At which biaxial strain in the (001) plane does the volume per atom of ScTaPb2O6 (Pmm2) reach 13.55 Å³, within 0.01 Å³? Calculations with PBEsol in ABINIT answer this. Calculations are available only at the following settings: -1, -0.5, 0, +0.5 and +1 %.

Starting at 0 %, the run gives 13.50 Å³. So far the result is too low. It is known that stretching a crystal usually gives it more volume. The search therefore continues with +1 % and obtains 13.61 Å³.

From the last two runs, a linear estimate gives about +0.45 %. The closest available setting, +0.5 %, yields 13.55 Å³. This lies within the tolerance of the target, so the search ends after three runs.